Question: for which share of Ga replaced by Al is the lattice parameter a of GaInO3 (P6_3/mmc) equal to 3.3078 Å, within 0.0008 Å? I settle it with calculations at the HSE06 level in the unnamed code. I can only carry out calculations at 0, 7.14, 12.5 and 25 % and at no other setting.

The first run, at 25 %, gives 3.3008 Å. I began with the setting at the end of the range. The value there is too low, so the remaining candidates all lie on one side, and I continue with 7.14 %, which gives 3.3119 Å. I draw a straight line through the last two results. It meets the target near 13.7 %, so I run at 12.5 %, the closest setting, and get 3.3084 Å. This is within the tolerance, so the search ends here after three runs.